The aim is to identify which of 17 crystals that contain sulfur has a band gap of 4.63 eV within 0.10 eV. Candidates are calculated one after another with PBE in GPAW 26.7.0. The geometries are those obtained from an earlier relaxation with r2SCAN. The following table gives the known mean atomic mass of every candidate.

```
candidate,structure,mean atomic mass (u)
Hg7Te5S2,Cm,150.45
Mg3Al2S6,R3,29.02
Ba2SO,P4/mmm,80.68
Cd2SnSe2S,I4mm,88.92
Zn6Se5S,Cm,68.27
Ga2TeS2,I4/mmm,66.23
TiPbS3,P4mm,70.25
SnPbTeS,Pmm2,121.39
Zn3SeS2,R3,56.54
ZrWSn2Se4S4,C2/m,79.72
Be4Se3S5,P1,36.11
BaCu2S2,I4/mmm,65.71
BeS,P4_2/mnm,20.54
Pb2SeS,P4/nmm,131.36
Mg2ZnCdSe2S2,Cm,56.06
Ge2TeS,Cm,76.23
Mg3ZnSeS3,Cm,39.18
```

Among crystals that contain sulfur, earlier results show that the band gap is mostly smaller where the mean atomic mass is higher. The candidates are chosen with this in mind.

As the first candidate, Ga2TeS2 is calculated, and its band gap comes out as 0.00 eV.

The last result falls short of the target. A candidate with a lower mean atomic mass is therefore calculated: BeS (20.54 u), which yields 4.68 eV.

This is within the tolerance around the target of 4.63 eV, so this crystal is the one sought. The search is ended after two runs.